**Finding the pressure that gives NbVO5 (Cm) the wanted effective electron mass**

Here the target is an effective electron mass of 1.37 mₑ for NbVO5 (Cm), within 0.02 mₑ, and the quantity we vary is the pressure. Calculations are done with PBE in CP2K 2026.2. Keep in mind that calculations are available only at 0, 4, 8, 12 and 16 GPa, so the answer has to be one of these settings.

Starting at 0 GPa, we find 1.62 mₑ. Result of the first run, at an extreme setting: too high. Settings on one side are therefore excluded, and 8 GPa is run next. It gives 1.24 mₑ.

A straight line through the last two runs reaches the target at about 5.3 GPa. The nearest available setting is 4 GPa, which gives 1.36 mₑ. The target is met within the tolerance, and the search is complete.